## Screening of crystals with the cubic perovskite structure that contain fluorine for a specified Young's modulus

We require a crystal, from 8 crystals with the cubic perovskite structure that contain fluorine, whose Young's modulus is 39.5 GPa (tolerance 3.0 GPa). Each candidate is calculated in turn with ABINIT 10.8.3 at the PBEsol level. The formation energy of each candidate is known from earlier calculations and is listed below.

| candidate | formation energy (eV/atom) |
|---|---|
| KSnF3 | -2.377 |
| RbSnF3 | -2.412 |
| LiMgF3 | -3.089 |
| NaMgF3 | -3.186 |
| CsSnF3 | -2.453 |
| MgAgF3 | -2.433 |
| CsCdF3 | -2.495 |
| KMgF3 | -3.292 |

Among crystals with the cubic perovskite structure that contain fluorine, a higher formation energy has generally gone with a lower Young's modulus in earlier results, and the search is steered accordingly.

Starting with NaMgF3, the Young's modulus comes out at 111.8 GPa. The value exceeds the target. We therefore moved to KSnF3, whose formation energy is higher at -2.377 eV/atom, and obtained 37.0 GPa. The result lies within tolerance of the target of 39.5 GPa, so the search closes with this crystal.